For Al2GaBN4 (Pm), we ask which pressure gives a band gap of 4.25 eV, with a tolerance of 0.02 eV, and answer it with r2SCAN runs in the unnamed plane-wave code. Runs can be performed at 0, 3, 6 and 12 GPa, but not at any intermediate setting.

Our first run is at 0 GPa and gives 3.89 eV. Starting from an extreme setting, the first result came out too low. This leaves the settings on one side only, and the next run, with 6 GPa, yields 4.08 eV. A linear estimate from the last two results points to about 11.4 GPa, so we run at 12 GPa and obtain 4.24 eV. This is within the tolerance, so the search ends here after three runs.